This section records a search for the pressure at which the mean nearest-neighbour distance of Si7Ge (Cmm2) equals 2.3199 Å to within 0.0020 Å. All runs used PET-OMAD-S in UPET. The answer has to come from runs at 0, 1.5, 3 and 4.5 GPa, as I cannot run at any other setting.

My first run was at 0 GPa, and the result is 2.3490 Å.

The current value is too high. From physics, pressure usually brings the atoms closer together. The next setting is therefore 3 GPa, and there the value is 2.3211 Å.

The result meets the target of 2.3199 Å within the tolerance, so the search ends after two runs.